# Tuning the band gap of TaVO5 (I4mm) by pressure

Which pressure gives TaVO5 (I4mm) a band gap of 0.39 eV, within 0.01 eV? Runs with PBE in ABINIT settle it. Runs are possible only at the following settings: 0, 4, 8 and 12 GPa.

Starting at 0 GPa gives 0.21 eV.

Starting at the extreme setting left a value that is too low. Every remaining setting lies on one side. The next run uses 8 GPa and gives 0.32 eV.

The last two results, joined by a straight line, hit the target at about 13.1 GPa. A run at 12 GPa, the nearest setting, gives 0.39 eV.

This is within the tolerance of the target, so the search ends.